## Adjusting share of Te replaced by S to reach a set lattice parameter a for Ga2TeSe (single layer)

r2SCAN calculations in the unnamed code are used to find at which share of Te replaced by S the lattice parameter a of Ga2TeSe (single layer) equals 3.68 Å, within 0.01 Å. The accessible settings are limited to 0, 33.3, 66.7 and 100 %, and no intermediate values can be run.

Starting at 0 %, the result is 3.94 Å. With the first run at the end of the available range and its result too high, all remaining candidates lie on one side. 33.3 % is tried next and gives 3.84 Å. Using a straight line through the last two runs, the estimate is about 87 %. The nearest setting, 100 %, yields 3.68 Å. That result lies within the tolerance, so the search stops here after three runs.

The table below gives every run from this study in the order it was carried out.

```
share replaced (%),a (Å)
0,3.94
33.3,3.84
100,3.68
```